Find the uniaxial strain along z for which the minimum direct gap of MgSe (rock salt) equals 2.55 eV, within 0.02 eV. The calculations use PBE and run in the unnamed plane-wave code. The allowed settings are -3, -1.5, 0, +1.5, +2 and +3 %. We cannot run a calculation at any other setting.

The first setting is 0 %. The value there is 2.40 eV. This is too low. One run does not show which way to go. So a second run is made at -1.5 %. It gives 2.48 eV.

By a linear estimate, the target is reached at about -2.81 %. We take -3 %, the nearest setting. The run gives 2.55 eV. This is within the tolerance, so the search ends.